# Band gap of Al2SbAs (R3m) as a function of biaxial strain in the (0001) plane

Calculations with HSE06@PBE in GPAW are used to locate the biaxial strain in the (0001) plane at which the band gap of Al2SbAs (R3m) equals 1.01 eV to within 0.01 eV. Lattice parameters and atomic positions were fixed at the values from a PBE relaxation. Runs are available only at -1.6, -0.8, 0, +0.8 and +1.6 %.

We begin at 0 % and obtain 0.96 eV. Below target. A second point at +1.6 % is needed to see the direction and gives 0.84 eV. A straight line through the last two runs reaches the target at about -0.67 %. The nearest available setting, -0.8 %, gives 1.01 eV. This meets the target of 1.01 eV within the allowed deviation. No further runs are needed.

The runs described above are summarized below in chronological order.

| strain (%) | band gap (eV) |
|---|---|
| 0 | 0.96 |
| 1.6 | 0.84 |
| -0.8 | 1.01 |